**The static permittivity of CaS (rock salt) as a function of pressure**

For CaS (rock salt), we need the pressure at which its static permittivity comes to 11.3 within 0.1. We find it with PBEsol runs in Quantum ESPRESSO 7.5. The available settings are 0, 1, 2 and 4 GPa, and runs are limited to these.

We start at 0 GPa and obtain 11.6.

Because the first run already sat at one end of the range and came out too high, the search can only move to one side. With 1 GPa, the result is 11.3. The target of 11.3 is thus met within the tolerance after two runs.